This search looks for the biaxial strain in the (001) plane at which the mean nearest-neighbour distance of TiS2 (Fd-3m) comes to 2.4298 Å, within 0.0004 Å. Each run uses PBE in VASP. Only the values 0, +0.75, +1.5 and +2.25 % can be sampled in the calculations.

A first run at 0 % yields 2.4326 Å. Run one used the outermost setting, and the value came out too high. The remaining settings are all on one side. The search moved to +1.5 %. This run gave 2.4271 Å. The last two runs, joined by a straight line, point to about +0.76 %. At +0.75 %, the nearest available setting, the result is 2.4299 Å. This result lies close enough to the target of 2.4298 Å. The search stops after three runs.